### Matching a desired effective hole mass within crystals that contain thallium

Calculations with PBEsol in Quantum ESPRESSO were performed for one candidate at a time, in order to identify among 11 crystals that contain thallium one whose effective hole mass is 0.492 mₑ, within 0.020 mₑ.

The following table gives the minimum direct gap of the candidates, taken from earlier calculations.

<table>
<tr><th>candidate</th><th>structure</th><th>minimum direct gap (eV)</th></tr>
<tr><td>Tl3BiSe3</td><td>R3m</td><td>0.62</td></tr>
<tr><td>Ti2AlTlS6</td><td>Pmm2</td><td>0.95</td></tr>
<tr><td>TlBr</td><td>rock salt</td><td>1.81</td></tr>
<tr><td>Tl3AsSe2S</td><td>Cm</td><td>0.32</td></tr>
<tr><td>CsTlGe2Cl6</td><td>P4/mmm</td><td>0.51</td></tr>
<tr><td>CsHfTlF6</td><td>P3m1</td><td>5.94</td></tr>
<tr><td>TaTl3Se4</td><td>I-43m</td><td>2.01</td></tr>
<tr><td>YTlS2</td><td>R-3m</td><td>2.31</td></tr>
<tr><td>NbTlPt</td><td>half-Heusler</td><td>0.70</td></tr>
<tr><td>MgZrTlIr</td><td>F-43m</td><td>1.07</td></tr>
<tr><td>ZnGaTlO4</td><td>R3m</td><td>0.42</td></tr>
</table>

The selection was guided by earlier results for crystals that contain thallium, in which a larger minimum direct gap is mostly accompanied by a larger effective hole mass.

The search was begun with Tl3BiSe3, for which 0.271 mₑ was obtained.

A crystal with a larger minimum direct gap was needed after this low value, and MgZrTlIr, at 1.07 eV, was calculated, giving 0.495 mₑ.

Since the result corresponds to the target of 0.492 mₑ, this crystal was taken as the one sought.